I ran PET-OMat-S in UPET 0.3.1 to find the strain along [100] under uniaxial stress at which Nb2O5 (C2/m) reaches a volume per atom of 14.730 Å³. The tolerance was 0.006 Å³. Any run would have to use one of -1, 0, +1 and +2 %.

Starting at 0 %, I got 14.690 Å³.

Right now the value is too low. Since stretching a crystal usually gives it more volume, I moved to +1 %. The value there is 14.730 Å³.

This is close enough to 14.730 Å³. The search ends after two runs.